Which biaxial strain in the (11-20) plane brings the mean nearest-neighbour distance of AlSb (wurtzite) to 2.6908 Å, within 0.0010 Å? Calculations with SevenNet-l3i5, carried out in SevenNet 0.13.0, settle this. Calculations can be run only at the settings -1, -0.5, 0, +0.5 and +1 %.

The search starts at 0 %, where the value is 2.6941 Å. The value so far is too high. It is known that stretching a crystal usually moves its atoms apart. The next setting is therefore −0.5 %, on the side this points to. It gives 2.6872 Å. The search therefore finds no suitable setting. The target of 2.6908 Å lies between the results of the adjacent settings −0.5 % and 0 %. Both lie outside the tolerance. The closer one is 0 %, which yields 2.6941 Å. Interpolating linearly between the two gives about −0.24 %.